This section asks which pressure gives SrHf2SnO6 (P4/mmm) a density of 8.06 g/cm³, within 0.01 g/cm³, and answers it with PET-OMAD-S calculations in UPET 0.3.1. Calculations can be done at 0, 2, 4 and 6 GPa and at no other setting.

The first value, obtained at 4 GPa, is 8.15 g/cm³. It is known that pressure raises the density. With the current value too high, the search continues at 0 GPa, which yields 7.97 g/cm³. A straight line through the two latest results crosses the target near 2.0 GPa. The closest available setting is 2 GPa, and it yields 8.06 g/cm³. The result lies close enough to 8.06 g/cm³, so the search stops after three runs.